Our question concerns Al2CuRh (P4/mmm): what biaxial strain in the (001) plane brings its volume per atom to 13.72 Å³, give or take 0.02 Å³? To find out, we run PBE calculations in CP2K. Keep in mind that runs are available only at -2, -1, 0, +1 and +2 %, so the answer has to be one of these values.

A first run at 0 % gives a value of 13.53 Å³. Since the value is too low and stretching a crystal usually gives it more volume, there is no need to test settings on the other side. The next run, at +2 %, produces 13.71 Å³. Since the value now falls within the tolerance, no further runs are needed, and the search finishes after two runs.